The lattice parameter a of MoTeSe (single layer) should come to 3.3518 Å, give or take 0.0030 Å. We vary the share of Se replaced by S and compute the lattice parameter a with PBEsol in the unnamed plane-wave code. The search is limited to 0, 25, 50, 75 and 100 %. Runs at other settings are not possible.

At 50 %, the first run gives 3.3459 Å. That is too low. We need a second point to see the trend and choose 25 %. The result is 3.3624 Å. We found no setting within the tolerance. The target of 3.3518 Å lies between the values for 25 % and 50 %. Of these, 50 % is closer, at 3.3459 Å. Interpolating between the two gives roughly 41 %.